Finding the strain along [11-20] under uniaxial stress that gives LiAg (P3m1) a target mean nearest-neighbour distance

The mean nearest-neighbour distance of LiAg (P3m1) depends on the strain along [11-20] under uniaxial stress. Which strain along [11-20] under uniaxial stress gives 2.750 Å, within 0.001 Å? WC calculations in SIESTA 5.4.2 are used to find out. Runs are available only at 0, +1, +2 and +3 %.

At +2 %, the first run gives 2.742 Å.

The value is below the target. With one run the direction is not known, so the second run is at +3 %. Result: 2.735 Å.

By a straight line through the last two results, the target lies near +0.9 %. So the next run is at +1 %. It gives 2.750 Å.

This meets the target of 2.750 Å. No further runs.